Our candidates are 12 crystals that contain arsenic. The goal is an estimated Vickers hardness of 4.0 GPa, within 0.1 GPa. Each calculation uses PET-OMat-S in UPET 0.3.1 and covers one crystal.

Earlier calculations give the formation energy of each candidate. Here they are.

\begin{tabular}{lr}
\hline
candidate & formation energy (eV/atom) \\
\hline
Ga5SbAs3P (R3m) & -0.28 \\
Al4SbAsP2 (I-4) & -0.44 \\
GaAs (zinc blende) & -0.33 \\
GaIn4As5 (Imm2) & -0.25 \\
Al2BAsP2 (I-4m2) & -0.25 \\
Al2InSb2As (P3m1) & -0.19 \\
Al2Ga3As4P (R3m) & -0.40 \\
Ga2InSbAs2 (I-4m2) & -0.21 \\
Ga3As2P (P3m1) & -0.35 \\
Al2SbAs (Pca2\_1) & -0.30 \\
Ga2InAs2P (I-4m2) & -0.29 \\
Al5InAs2N4 (Cm) & -0.56 \\
\hline
\end{tabular}

We can lean on earlier results for crystals that contain arsenic. In those, crystals with a higher formation energy mostly had a lower estimated Vickers hardness. The choice follows this trend. First candidate: Ga2InAs2P. Its estimated Vickers hardness is 5.1 GPa. This is too high, so we go to a crystal with a higher formation energy. That is Al2InSb2As, with −0.19 eV/atom. Its result is 3.9 GPa. This is the crystal we were looking for.